Finding the biaxial strain in the (0001) plane that gives Hf4SeS7 (P3m1) a chosen band gap

The band gap of Hf4SeS7 (P3m1) is to be brought to 0.600 eV, within 0.010 eV, by choosing the biaxial strain in the (0001) plane. PBE+D3(BJ) calculations in the unnamed plane-wave code are used. Calculations are available only at -2.25, -1.5, -0.75 and 0 %.

The first run is made at 0 %. The result is 0.715 eV.

A result that is too high at an extreme setting leaves settings on one side only. The search therefore continued with -1.5 %. This run gave 0.605 eV. The value is within the tolerance of the target, so the search stopped.